Which of these 15 crystals with the rock-salt structure has a degree of spin polarisation near the Fermi level of 79.1 %, within 3.0 %? We calculate the degree of spin polarisation near the Fermi level one candidate at a time, using PBEsol in FLEUR. Before these calculations, the structures were relaxed with PBE.

For every candidate, the mean atomic mass is known in advance. It is given below.

| candidate | mean atomic mass (u) |
|---|---|
| NdS | 88.15 |
| ErS | 99.66 |
| TbS | 95.50 |
| HoAs | 119.93 |
| TbTe | 143.26 |
| TbSe | 118.95 |
| SmO | 83.18 |
| ErAs | 121.09 |
| NiO | 37.35 |
| MnTe | 91.27 |
| TbO | 87.46 |
| CrN | 33.00 |
| CoO | 37.47 |
| FeN | 34.93 |
| HoS | 98.50 |

For crystals with the rock-salt structure, earlier results show a trend: those with a higher mean atomic mass mostly have a higher degree of spin polarisation near the Fermi level. The search uses this.

We start with SmO. Result: 96.0 %. The result is above target. We move to a lower mean atomic mass and pick CoO (37.47 u). Result: 80.9 %. This is the crystal in question, and the search is done.